At what strain along [0001] under uniaxial stress does the volume per atom of NbB2 (P6/mmm) come to 9.146 Å³, within 0.004 Å³? Calculations with PBEsol in the unnamed code will settle this. The calculations are limited to a fixed set of settings, namely -1, -0.5, 0, +0.5 and +1 %, and no values in between are available.

A first run at 0 % yields 9.099 Å³. The value so far is too low. Since stretching a crystal usually gives it more volume, the next setting should lie on the side this indicates, and so we take +0.5 %, which gives 9.121 Å³. If we draw a straight line through the last two points, it meets the target near +1.07 %. We take +1 %, the closest setting we have, and obtain 9.144 Å³. That lies within the tolerance of the target, so the search ends here.